The question is which of 16 crystals of space group Immm reaches a maximum zone-centre phonon frequency without LO shift of 254.4 cm⁻¹, to within 30.0 cm⁻¹. Each candidate is calculated in turn using PET-OMAD-S in UPET 0.3.1.

The mean nearest-neighbour distance of each candidate is known from earlier calculations and is listed in the table below.

```
candidate    mean nearest-neighbour distance (Å)
InCd3                                     2.9375
Zr2HfTiO8                                 2.0115
TaPd2                                     2.7612
BiSbTe3                                   3.0604
Nb3V2CN4                                  2.1052
Ti2SiGe                                   2.6028
HfTiGe2O8                                 1.9253
Ta3NbSiC3                                 2.2276
NbV3SiC3                                  2.0853
Ba2Hf2SiCl5                               2.6911
YGa2N3                                    2.1237
MgAg2                                     2.8467
Hf3GaN2                                   2.2593
VPd2                                      2.6621
Cs2PtS2                                   2.8081
La3Si2N3O4                                2.1056
```

Among crystals of space group Immm, a larger mean nearest-neighbour distance has mostly come with a lower maximum zone-centre phonon frequency without LO shift in earlier results. The search used this to decide which candidate to try.

NbV3SiC3 is calculated first, with a result of 680.0 cm⁻¹. This is too high, so a crystal with a larger mean nearest-neighbour distance is next: Ba2Hf2SiCl5, whose mean nearest-neighbour distance is 2.6911 Å. It gives 432.6 cm⁻¹. Since the value is too high, the next candidate is MgAg2, with a larger mean nearest-neighbour distance of 2.8467 Å. Its result is 231.4 cm⁻¹. The result matches the target of 254.4 cm⁻¹ within the tolerance, so this crystal is the one sought.